The target is a band gap of 5.571 eV ± 0.004 eV for LiGeBO4 (I-4). The required biaxial strain in the (001) plane is found from r2SCAN+D3(BJ) runs in the unnamed code. Calculations are available only at -2.4, -1.2, 0, +1.2 and +2.4 %.

The first run, at +2.4 %, gives 5.484 eV. Since the first run used an end setting and fell short, the remaining candidates lie on one side only. The next run, at 0 %, gives 5.563 eV.

The last step did not go far enough. The next run, at −2.4 %, gives 5.596 eV. The target falls between −2.4 % and 0 %. The intermediate setting −1.2 % gives 5.583 eV. Between the adjacent settings −1.2 % and 0 %, the result crosses the target of 5.571 eV without either falling within tolerance. 0 % is closest, with 5.563 eV. Linear interpolation gives about −0.5 %.